At which strain along [110] under uniaxial stress does the volume per atom of GaCuS2 (I-42d) reach 18.39 Å³, within 0.02 Å³? I answer this with r2SCAN calculations in the unnamed plane-wave code. Only the settings -3, -2, -1 and 0 % can be calculated here.

Starting at -3 %, I get 18.34 Å³. The value so far is too low. Since stretching a crystal usually gives it more volume, I moved to -1 %, which gave 18.51 Å³. A linear estimate from the last two runs puts the target near -2.4 %, so I run at -2 %, the closest available setting. It gives 18.42 Å³. No setting meets the tolerance. The target of 18.39 Å³ lies between the results for -3 % and -2 %, which are neighbours, but neither is close enough. The closest is -2 % with 18.42 Å³, and a straight line between the two results reaches the target at about -2.4 %.